The task is to find, among 8 films that contain manganese, a crystal with a maximum atomic spin moment of 3.91 μB, within 0.03 μB. The maximum atomic spin moment is computed for one candidate after another, using HSE06 in the unnamed plane-wave code. Before these calculations, all structures had been relaxed with PBEsol.

The table lists the density of states near the Fermi level of each candidate. These values come from earlier calculations.

| candidate | crystal structure | film | DOS within 0.2 eV of the Fermi level (states/eV per atom) |
|---|---|---|---|
| Mn2ZnO6(10-10) | P-31m | 12.4 Å | 0.1 |
| MnNi3(311) | Cu3Au type | 5.3 Å | 0.3 |
| Mn4Fe4N(111) | – | 8 Å, Fe at the surface | 0.3 |
| Mn2Al3B10(10-11) | – | 10 Å, Mn at the surface | 0.1 |
| Ti8Mn4C3O3(110) | – | 7 Å, Mn at the surface | 0.2 |
| NbMnIr2(101) | – | 9 Å, Mn at the surface | 0.6 |
| Mn8N(111) | – | 8 Å, Mn at the surface | 0.2 |
| Mn5Zn2Al3Co10(110) | – | 10 Å, Zn at the surface | 0.4 |

Earlier results for films that contain manganese show a trend. Those with a higher density of states near the Fermi level mostly have a larger maximum atomic spin moment. We use this to guide the choice.

1. Step 1: calculate Mn4Fe4N(111). The result is 3.56 μB.
2. This is too low. So we choose a crystal with a higher density of states near the Fermi level: Mn5Zn2Al3Co10(110), with 0.4 states/eV per atom. It gives 3.84 μB.
3. The last result lies below the target. We pick NbMnIr2(101), since its density of states near the Fermi level of 0.6 states/eV per atom is higher. Its result is 4.33 μB.

The results so far, together with the rule that guided the search, place the wanted crystal at a density of states near the Fermi level between 0.4 states/eV per atom and 0.6 states/eV per atom. None of the untried candidates has a density of states near the Fermi level in that range. The closest result was that of Mn5Zn2Al3Co10(110), at 3.84 μB. The search therefore ends here without a match.